**Picking one crystal from point defects in crystals that contain vanadium by its substitution energy**

This search goes through 14 point defects in crystals that contain vanadium, one at a time, until one shows a substitution energy of 5.95 eV within 0.20 eV. Method: PBE in the unnamed plane-wave code.

Each candidate and its change in volume per atom, computed earlier:

```
candidate   crystal structure                      defect  change in volume (%)
TaV4Cr                  F-43m  Zr-doped, cell of 24 atoms                  1.20
V2ZnO6                     C2  Mo-doped, cell of 36 atoms                  1.59
TiVSiGe                  Pmm2  Ta-doped, cell of 32 atoms                  0.49
Hf2TiVN4                 P2/m  Sn-doped, cell of 32 atoms                  2.52
Na3VO4                  I-42m  Sn-doped, cell of 32 atoms                  3.31
Ti3VSi2Ge2               Pmmm  Sn-doped, cell of 32 atoms                  1.57
V2H                      C2/m  Cr-doped, cell of 36 atoms                 −0.37
V2Cd2O7                  C2/m   P-doped, cell of 33 atoms                  2.71
V5SiB2                 I4/mcm  Nb-doped, cell of 32 atoms                  1.50
VRuN                    I-4m2   O-doped, cell of 30 atoms                  0.35
Ti2TaVSi4                Pmm2  Pb-doped, cell of 32 atoms                  3.89
V3Bi3N8                    Pm  Sn-doped, cell of 28 atoms                  1.07
VSi3C4                   P3m1   B-doped, cell of 32 atoms                  1.36
VCoSi            half-Heusler  Fe-doped, cell of 48 atoms                  0.11
```

Among point defects in crystals that contain vanadium, a larger change in volume per atom has mostly gone with a higher substitution energy in earlier results, so that guides which candidate to try.

1. First candidate: Sn-doped V3Bi3N8, with a substitution energy of 3.98 eV.
2. Since the value is too low, Sn-doped Hf2TiVN4 is tried next for its larger change in volume per atom of 2.52 %. It gives 5.25 eV.
3. The last two results give a linear estimate of about 3.32 % for the change in volume per atom. Among the remaining crystals Sn-doped Na3VO4 is closest, at 3.31 %. It gives 6.88 eV.
4. Following a straight line through the last two results, a change in volume per atom of about 2.86 % should fit. P-doped V2Cd2O7, with 2.71 %, is the nearest remaining and gives 5.96 eV.

Close enough to 5.95 eV, so this crystal is the one looked for.